Question: which of 12 films that contain phosphorus reaches an electron affinity of 3.94 eV, within 0.04 eV? Candidates are taken one by one and calculated with LDA in Quantum ESPRESSO.

The table below collects the band gap for every candidate, as found in earlier calculations.

| candidate | crystal structure | film | band gap (eV) |
|---|---|---|---|
| Al5SbAs3P(11-20) | R3m | 8.1 Å | 0.88 |
| B5P3N2(110) | – | 8 Å, N at the surface | 0.43 |
| AlGa2P3(11-20) | P3m1 | 7.7 Å | 1.13 |
| GaAlP2(11-20) | P3m1 | 11.5 Å | 1.42 |
| Ga3SbP2(11-20) | P3m1 | 4.0 Å | 1.51 |
| Al2In3AsP4(11-20) | R3m | 6.1 Å | 0.53 |
| B3SbAsP(11-20) | P3m1 | 3.4 Å | 1.21 |
| Ga3AsP2(100) | I-4m2 | 3.9 Å | 1.64 |
| ZnSiAsP(11-20) | R3m | 3.8 Å | 1.36 |
| GaInAsP(11-20) | R3m | 4.0 Å | 1.61 |
| Al4As3P(10-10) | – | 14 Å, P at the surface | 1.48 |
| Ga4BiSbP2(11-20) | – | 8 Å, Bi at the surface | 0.76 |

For films that contain phosphorus, earlier results suggest that band gap and electron affinity move in opposite directions: a larger band gap usually means a smaller electron affinity. This is how the candidates are chosen.

Candidate 1 is GaAlP2(11-20). The calculation gives 4.30 eV.

Above the target. Next is Ga3AsP2(100), with a band gap of 1.64 eV, which is larger. The calculation gives 3.81 eV.

From the last two results, a straight line meets the target at a band gap of roughly 1.58 eV. Among those left, GaInAsP(11-20) is nearest with 1.61 eV, and its result is 3.93 eV.

Since this lies within the tolerance, the search ends with this crystal.